## Searching among crystals of space group Cm for a chosen Debye temperature

Here we search among 16 crystals of space group Cm for a crystal with a Debye temperature of 303.2 K, give or take 20.0 K. Each candidate is calculated separately with MACE-MPA-0+D3(BJ) in MACE. The table below lists the volume per atom of all candidates, taken from calculations done earlier.

| candidate | volume per atom (Å³) |
|---|---|
| ScAlO3 | 10.5 |
| Mg4ZnCdO6 | 12.6 |
| ZrTiPb2O6 | 14.0 |
| AlIn7N8 | 15.0 |
| Mg2Cd6TeSe4S3 | 27.5 |
| In3AsPN | 22.4 |
| Ba2Zr3HfSn2O12 | 15.0 |
| LuAl3O6 | 10.8 |
| AlGa3In2Sb6 | 30.5 |
| ZnCdHgTe3 | 32.8 |
| TaNb3N4O4 | 13.9 |
| HfIn2GeO7 | 14.3 |
| In6SbAs2P3 | 28.0 |
| GePbN2O | 16.3 |
| HfGe5N4O6 | 11.5 |
| Y2SiGeO7 | 13.7 |

Earlier results for crystals of space group Cm show that those with a larger volume per atom mostly have a lower Debye temperature, and we can use this to guide our choice. The first candidate is TaNb3N4O4, and the calculation gives a Debye temperature of 427.8 K. Since the result is too high, the next candidate should have a larger volume per atom. In3AsPN, at 22.4 Å³, gives 254.1 K. That falls short of the target, so we move to a smaller volume per atom and calculate GePbN2O (16.3 Å³). The result is 221.9 K. The result for GePbN2O has moved away from the target, against our rule of thumb, which shows that the volume per atom is not all that matters. We continue the search from here. To bring the value up toward the target, we pick a crystal with a smaller volume per atom, namely ZrTiPb2O6 with 14.0 Å³. It yields 289.6 K. That is close enough to 303.2 K, which makes this crystal the one we wanted. We needed four runs to find it.